The question addressed here was at which strain along [110] under uniaxial stress the density of YN (rock salt) would equal 5.938 g/cm³ to within 0.008 g/cm³. It was answered with PBE calculations in GPAW 26.7.0. The grid of settings comprised -4.5, -3, -1.5 and 0 % only.

The initial setting was 0 %, giving 5.824 g/cm³.

The result was too low. It is known that stretching a crystal usually lowers its density. The search therefore moved to -3 %, and this run gave 5.933 g/cm³. This agreed with the target of 5.938 g/cm³ within the tolerance, and no more runs were needed after two runs.